A target effective electron mass among crystals that contain indium

Among 12 crystals that contain indium, the task is to find a crystal whose effective electron mass is 0.05 mₑ to within 0.01 mₑ. The effective electron mass is calculated with revPBE, in GPAW, candidate by candidate.

Earlier calculations supply the band gap for the candidates, tabulated here.

```
candidate,structure,band gap (eV)
LiInTe2,P-4m2,0.85
Al2GaInO6,R3,2.87
In2HgS4,spinel,0.37
AlInO3,R-3c,1.97
GaInO3,R3c,1.37
AlGaInP3,Imm2,1.34
ScInN2,P3m1,1.37
InBN2,P3m1,0.77
ZnIn2S4,spinel,1.10
ZnIn4HgS8,F-43m,0.69
ScInO3,R3c,2.73
Al2GaInN4,P3m1,1.13
```

The choice is guided by earlier results for crystals that contain indium: where the band gap is larger, the effective electron mass is mostly larger too.

The first candidate is InBN2, with an effective electron mass of 0.16 mₑ. Above target. Next is In2HgS4, whose band gap is smaller, at 0.37 eV. It returns 0.05 mₑ. That matches the target of 0.05 mₑ within the tolerance, so this is the crystal looked for, found after two runs.